### Finding a wanted maximum zone-centre phonon frequency without LO shift among crystals that contain lithium

Which of 9 crystals that contain lithium has a maximum zone-centre phonon frequency without LO shift of 269.28 cm⁻¹, within 6.00 cm⁻¹? To answer this, the maximum zone-centre phonon frequency without LO shift is computed with PBE, using GPAW 26.7.0, for one candidate at a time.

The table below lists the volume per atom of each candidate, taken from earlier calculations.

| candidate | structure | volume per atom (Å³) |
|---|---|---|
| LiMgCdPd | F-43m | 17.212 |
| LiAgBrCl | P3m1 | 26.428 |
| LiScSn | half-Heusler | 21.113 |
| Cs2LiYCl6 | Fm-3m | 29.754 |
| Li2AlTl | Heusler | 18.262 |
| NaLiTe2 | P6_3/mmc | 29.722 |
| LiInTe2 | I-42d | 33.936 |
| LiPd2Sn | Heusler | 16.019 |
| LiGa2Ni | Heusler | 13.066 |

Earlier results for crystals that contain lithium show that those with a larger volume per atom mostly have a lower maximum zone-centre phonon frequency without LO shift. This guides the choice of candidates.

1. The first calculation is made for NaLiTe2 and yields 176.75 cm⁻¹.
2. This is too low, so the next candidate should have a smaller volume per atom: Li2AlTl, with 18.262 Å³. It gives 311.37 cm⁻¹.
3. A straight line fitted to the previous two results reaches the target at a volume per atom of about 21.845 Å³. Of those not yet calculated, LiScSn (21.113 Å³) comes nearest and yields 439.69 cm⁻¹.
4. With LiScSn, the result moves away from the target rather than toward it. The volume per atom is evidently not all that counts, and further candidates are needed. Since the result is above the target, a crystal with a larger volume per atom is chosen next. This is LiAgBrCl, whose volume per atom is 26.428 Å³, and its result is 272.35 cm⁻¹.

This is close enough to the target of 269.28 cm⁻¹, and the search among the crystals ends here.